For HfTe2 (CdI2 type), the biaxial strain in the (0001) plane is varied until the Fermi velocity is within 0.05 ×10⁵ m/s of 4.13 ×10⁵ m/s. All runs use LDA in GPAW. Input structures: relaxed with PBE+D3(BJ). The permitted settings are 0, +1.2, +2.4 and +3.6 %. No other values can be requested.

The search starts at 0 %, which gives 5.19 ×10⁵ m/s.

+2.4 % is run second. The first run used an extreme setting and gave too high a value, which leaves only settings on one side. The value for +2.4 % is 4.44 ×10⁵ m/s.

Fitting a straight line to the last two results puts the target near +3.4 %. The run at +3.6 %, the closest available setting, gives 4.11 ×10⁵ m/s.

The result matches 4.13 ×10⁵ m/s within the tolerance. The search ends after three runs.